## Matching a desired estimated Vickers hardness within a set of crystals that contain aluminium

We want to find, among 8 crystals that contain aluminium, one whose estimated Vickers hardness is 5.2 GPa to within 0.1 GPa. Each candidate is calculated in turn with PET-MAD-S 1.6 in UPET 0.3.1. We begin from the formation energy of each candidate, known from earlier calculations and shown in the table below.

| candidate | formation energy (eV/atom) |
|---|---|
| Al2In3Sb3As2 (Imm2) | -0.31 |
| Al3In3Sb2AsP3 (Aem2) | -0.40 |
| Al2In3P5 (Imm2) | -0.51 |
| AlIn2Sb2As (I-4m2) | -0.28 |
| Al5Ga2InSb2As6 (Pm) | -0.44 |
| AlIn3Sb2P2 (Fmm2) | -0.29 |
| Al2In3As2P3 (Cm) | -0.49 |
| AlIn2Sb3 (I-4m2) | -0.24 |

In earlier results for crystals that contain aluminium, the formation energy and the estimated Vickers hardness mostly move in opposite directions, those with a higher formation energy having a lower estimated Vickers hardness. We follow this trend in choosing.

We begin with Al2In3P5, which gives 5.5 GPa. The result is too high. Following the rule of thumb, we pick Al2In3As2P3, which has a higher formation energy of -0.49 eV/atom, and obtain 5.1 GPa. With 5.1 GPa, Al2In3As2P3 reaches the target of 5.2 GPa, and we stop after two runs.